At which biaxial strain in its plane does the minimum direct gap of CdPb3O4 (single layer) come to 1.78 eV, within 0.01 eV? Calculations with LDA, carried out in GPAW, are used to answer this. Only the settings 0, +0.8, +1.6 and +2.4 % are available for the runs.

The search begins at 0 %, where the result is 1.85 eV. The first run, at the extreme setting, gave a value that was too high, which leaves only one direction open. The run at +1.6 % comes next and yields 1.72 eV. Taking the last two runs and assuming a straight line, the target is expected near +0.86 %. The nearest possible setting is +0.8 %, and it gives 1.78 eV. The result agrees with the target of 1.78 eV within the tolerance, so the search is complete after three runs.